To establish the share of K replaced by Tl at which the mean nearest-neighbour distance of KCl (rock salt) equaled 3.2253 Å to within 0.0040 Å, a series of PBE calculations was run in VASP 6.6.1. Only the settings 0, 25, 50 and 100 % were available for the calculations.

At 100 %, the initial run resulted in 3.2641 Å. With the first result too high at an end of the available range, all remaining candidates lay on a single side. 50 % was tried next and gave 3.2233 Å. This value fell within the tolerance, so the search was concluded after two runs. Interpolating between the runs gave about 52.5 % as the setting for exactly 3.2253 Å.